The question here is simple: which biaxial strain in the (11-20) plane gives NiAuPdSn (P3m1) a mean nearest-neighbour distance of 2.5293 Å, to within 0.0010 Å? We answer it step by step with PET-OMat-S calculations in UPET. Each calculation has to use one of the settings listed here: -3, -2, -1 and 0 %.

A first run at -3 % returns 2.5168 Å. So far the value is too low. Since stretching a crystal usually moves its atoms apart, the next setting to try is -2 %, which gives 2.5294 Å. That is close enough to the target of 2.5293 Å, and we can stop.